**Adjustment of thickness of a film with (001) faces to meet an electron affinity specification for CaO (rock salt)**

This memo reports a search for the thickness of a film with (001) faces at which CaO (rock salt) has an electron affinity of 1.040 eV, to within 0.006 eV. All runs use PBEsol in VASP. Only the following settings can be checked: 7.2, 9.6, 11.9 and 14.3 Å.

Run 1 was made at 9.6 Å and gave 1.091 eV. Too high. With only one point the direction is unclear, so 14.3 Å was tried next, giving 1.044 eV. Since this is within tolerance, the search ends after two runs.